## A search over crystals that contain titanium for a given density of states near the Fermi level

Using WC in SIESTA, the density of states near the Fermi level of 14 crystals that contain titanium is calculated one at a time until one comes to 0.994 states/eV per atom, within 0.030 states/eV per atom.

The table below lists the volume per atom for each candidate, taken from earlier calculations.

| candidate | structure | volume per atom (Å³) |
|---|---|---|
| ZrTiSi2 | P2_1/m | 16.12 |
| Hf2TiC3 | I4/mmm | 11.62 |
| Ti2AlMo | P4/mmm | 15.87 |
| TiNbMoSi6 | P2 | 13.94 |
| Ti3AlSi | Pm-3m | 18.97 |
| TiFe | CsCl type | 12.47 |
| HfTi2C3 | P-3m1 | 10.80 |
| TiC | rock salt | 9.98 |
| Ti2Ta3C5 | C2/m | 10.66 |
| TiMo | CsCl type | 15.46 |
| TiIn | P4/mmm | 18.71 |
| Ti2GaMo | P4/mmm | 15.53 |
| TiSn | P6_3mc | 23.82 |
| TiAl3 | Cu3Au type | 15.53 |

In earlier results for crystals that contain titanium, the ones with a larger volume per atom were mostly also the ones with a higher density of states near the Fermi level, and that guided the order of the search.

1. I started with Hf2TiC3, which gave 0.139 states/eV per atom.
2. That is too low, so the next candidate has a larger volume per atom: Ti3AlSi, with 18.97 Å³. It gave 0.819 states/eV per atom.
3. The value is too low, so the next choice was TiSn, whose volume per atom is larger at 23.82 Å³. It came out at 1.010 states/eV per atom.

Since that is close enough to 0.994 states/eV per atom, this crystal is the one the search was meant to find, and the search ends after three runs.